Crystals of space group Pc: a search by longitudinal speed of sound

Among 16 crystals of space group Pc, which one has a longitudinal speed of sound of 4.620 km/s, within 0.200 km/s? Calculations with PET-OMat-S in UPET 0.3.1 check one candidate at a time.

The table below gives the mean nearest-neighbour distance for each candidate. The values come from earlier calculations.

| candidate | mean nearest-neighbour distance (Å) |
|---|---|
| CeYZn2Cu2P4 | 2.480 |
| Zn2GeSnN4 | 1.969 |
| Na2AlGaTe4 | 2.767 |
| Li2AlGaSe4 | 2.460 |
| MgAs3P | 2.428 |
| HfWO4 | 2.055 |
| TiNbO4 | 1.992 |
| ZrVO4 | 1.937 |
| HfNbO4 | 2.092 |
| ZnCd2WN4 | 2.006 |
| AlGaAg2Te4 | 2.699 |
| HfVS4 | 2.418 |
| CoNi2Cu4Ir | 2.514 |
| TaNbP2 | 2.538 |
| CsRbBr8 | 2.759 |
| HfWN2O2 | 2.021 |

The rule for crystals of space group Pc is simple. A larger mean nearest-neighbour distance mostly comes with a lower longitudinal speed of sound. So mean nearest-neighbour distance guides the search.

We begin with Li2AlGaSe4 and get 4.062 km/s. The result is below the target. We pick a crystal with a smaller mean nearest-neighbour distance. This is HfVS4, at 2.418 Å. It gives 5.063 km/s. The result is above the target. We pick a crystal with a larger mean nearest-neighbour distance. This is MgAs3P, at 2.428 Å. It gives 4.492 km/s. The result meets 4.620 km/s. This is the crystal we sought, found after three runs.